# A screen of films that contain magnesium by band gap

Which of 10 films that contain magnesium had a band gap of 2.80 eV, within 0.10 eV? The band gap was calculated for one candidate at a time with PBEsol in VASP. The mean nearest-neighbour distance of the candidates had been calculated before, and the values appear in the table below.

```json
[
  {"candidate": "MgGaIn2(110)", "crystal structure": "I-4m2", "film": "4.4 Å", "mean nearest-neighbour distance (Å)": 3.0025},
  {"candidate": "CaMg2(10-10)", "crystal structure": "P6_3/mmc", "film": "16.1 Å", "mean nearest-neighbour distance (Å)": 3.2129},
  {"candidate": "LuMg(11-20)", "crystal structure": "–", "film": "10 Å, Lu at the surface", "mean nearest-neighbour distance (Å)": 3.2102},
  {"candidate": "Mg5TeS4(100)", "crystal structure": "I-4m2", "film": "6.2 Å", "mean nearest-neighbour distance (Å)": 2.4322},
  {"candidate": "MgZn2S3(100)", "crystal structure": "I-4m2", "film": "3.8 Å", "mean nearest-neighbour distance (Å)": 2.2613},
  {"candidate": "MgCdTeS(11-20)", "crystal structure": "P3m1", "film": "6.5 Å", "mean nearest-neighbour distance (Å)": 2.5060},
  {"candidate": "Mg2Sn3O8(100)", "crystal structure": "C2/m", "film": "14.8 Å", "mean nearest-neighbour distance (Å)": 2.0160},
  {"candidate": "MgBeSe2(11-20)", "crystal structure": "P3m1", "film": "7.8 Å", "mean nearest-neighbour distance (Å)": 2.2720},
  {"candidate": "MgAlPt2(001)", "crystal structure": "P2_1", "film": "5.0 Å", "mean nearest-neighbour distance (Å)": 2.5695},
  {"candidate": "MgSiO3(001)", "crystal structure": "C2/m", "film": "22.1 Å", "mean nearest-neighbour distance (Å)": 1.7008}
]
```

For films that contain magnesium, earlier results suggested that a larger mean nearest-neighbour distance usually meant a smaller band gap, so the search followed that lead.

The search began with MgGaIn2(110), which gave 0.00 eV. With the result too low, the next pick was Mg2Sn3O8(100), whose mean nearest-neighbour distance was smaller at 2.0160 Å. It gave 2.45 eV. According to a linear estimate, the target corresponded to a mean nearest-neighbour distance of about 1.8751 Å. The best match left was MgSiO3(001), at 1.7008 Å, giving 2.80 eV. With that result, the search had found its crystal after three runs.